The band gap of InS (Pnnm) depends on the share of S replaced by Se. We look for the share of S replaced by Se that gives 0.814 eV, within 0.030 eV. For this we run PBEsol calculations in the unnamed plane-wave code. Settings in between cannot be run. The allowed settings are 0, 25, 50, 75 and 100 %.

We begin with 25 %. This gives 0.670 eV.

The result is below the target. We do not yet know the direction. A second run at 50 % gives 0.597 eV.

The result drifted from the target. So we turn around and run at 0 %. It gives 0.830 eV.

The value lies within the tolerance. We stop after three runs.

Interpolation gives a finer answer. Exactly 0.814 eV would need about 2.5 %.